This search targets a density of 3.99 g/cm³ (within 0.01 g/cm³) for AlGaAsP (Pmm2) by varying the pressure. All runs use GFN1-xTB in tblite. I could only run calculations at 0, 1.5, 3 and 4.5 GPa, so the answer is restricted to these settings.

My first run, at 3 GPa, gives 3.95 g/cm³.

At this point my result was too low. It is known that pressure raises the density, so the next setting I chose was 4.5 GPa, and it yielded 4.02 g/cm³. The search ended without a match. Between the adjacent settings 3 GPa and 4.5 GPa, the result passes through 3.99 g/cm³, but neither run falls within the tolerance. Of the two, 4.5 GPa comes closest with 4.02 g/cm³. Interpolating linearly, I estimate that the target corresponds to about 3.9 GPa.